### Finding the biaxial strain in its plane at which SnBiSbTe4 (single layer) reaches a target mean nearest-neighbour distance

To find the biaxial strain in its plane that gives SnBiSbTe4 (single layer) a mean nearest-neighbour distance of 3.084 Å (within 0.002 Å), I ran a series of PBE calculations in GPAW 26.7.0. Runs can be set up at -1.5, 0, +1.5 and +3 %, but not at any setting other than these.

Starting at 0 %, the calculation gives 3.100 Å. So far the result is too high, and because stretching a crystal usually moves its atoms apart, the search moves to -1.5 %. That run gives 3.085 Å. That is within tolerance of the target, so the search stops here.